# A search through crystals that contain hafnium for a given minimum direct gap

There are 10 crystals that contain hafnium to choose from. We look for one with a minimum direct gap of 4.460 eV, within 0.100 eV. The minimum direct gap is calculated with LDA in GPAW 26.7.0, one candidate at a time. The table below lists the formation energy of each candidate from earlier calculations.

| candidate | formation energy (eV/atom) |
|---|---|
| Hf5GeN8 (Pm) | -1.4921 |
| HfO2 (Pca2_1) | -3.8883 |
| Sr2HfTiO6 (I4/m) | -3.6201 |
| HfSiGeSnO8 (P-1) | -2.6287 |
| SrHf2PbO6 (Amm2) | -3.2535 |
| BaHf2PbO6 (P4/mmm) | -3.2519 |
| HfNiGe (half-Heusler) | -0.8384 |
| HfO2 (rutile) | -3.8252 |
| ZrHfO4 (Pmmn) | -3.8704 |
| HfPbO3 (cubic perovskite) | -2.7906 |

Among crystals that contain hafnium, a higher formation energy mostly goes with a smaller minimum direct gap. This is known from earlier results. It guides the choice of candidates. The first candidate is SrHf2PbO6. Its minimum direct gap comes out as 3.724 eV. We are below the target. Next is HfO2 (Pca2_1), with a lower formation energy of -3.8883 eV/atom. Its result is 4.511 eV. The value agrees with 4.460 eV within the tolerance. So this crystal is the one we wanted.